### Search over share of W replaced by Fe for a target mean nearest-neighbour distance of W (bcc)

At which share of W replaced by Fe does the mean nearest-neighbour distance of W (bcc) reach 2.52 Å, within 0.01 Å? EAM calculations in LAMMPS answer this. You can run the calculation at 0, 25, 50 and 75 %, but at no other setting.

At 50 %, the first result is 2.60 Å. The value is too high, and with only one run the direction is open, so a second run is made at 0 %. Result: 2.74 Å. A straight line through the last two runs reaches the target near 79 %. The nearest available setting is 75 %, which gives 2.52 Å. That meets the target 2.52 Å within the tolerance. Search complete after three runs.